The study seeks the share of Ru replaced by Cd at which RuO2 (rutile) has a lattice parameter a of 4.54 Å, within 0.01 Å. We run PET-OMat-S in UPET 0.3.1 to find it. Runs are available at 0, 6.25, 12.5 and 25 % and at no other setting.

Our first run uses 25 % and returns 4.63 Å. The opening run at the edge of the range returns a value above the target. That leaves settings on one side only, and 12.5 % comes next, with a result of 4.57 Å. Drawing a straight line through the last two results places the target near 6.2 %. We take 6.25 %, the nearest setting we can use, and obtain 4.54 Å. This is within the tolerance, so the search ends.